The aim was to identify the biaxial strain in the (0001) plane at which In2AsP (R3m) has a maximum zone-centre phonon frequency without LO shift of 292.9 cm⁻¹, within 0.5 cm⁻¹. To this end, PBE calculations were carried out with VASP. No runs are possible at settings other than -1.5, 0, +1.5 and +3 %.

A first run at 0 % gave 288.2 cm⁻¹.

The first result is below the target, so a second point at +3 % was calculated to find the direction of change. A value of 281.8 cm⁻¹ was obtained.

A linear estimate from the previous two runs suggests -2.2 %. Accordingly, -1.5 % was chosen as the nearest available setting, yielding 292.7 cm⁻¹.

Agreement within the tolerance was thereby reached after three runs, and the search was ended.